Calculations with PET-OMat-S in UPET are used to find the share of Zn replaced by Mg that gives ZnS (wurtzite) a density of 2.03 g/cm³, with a tolerance of 0.10 g/cm³. Runs are available at 0, 16.7, 50, 83.3 and 100 % and at no intermediate or further settings.

Starting at 83.3 %, the calculated value is 2.32 g/cm³. The result is too high. A second run at 100 % is needed to see the direction of the change and gives 2.03 g/cm³. Since this is close enough to 2.03 g/cm³, the search is complete.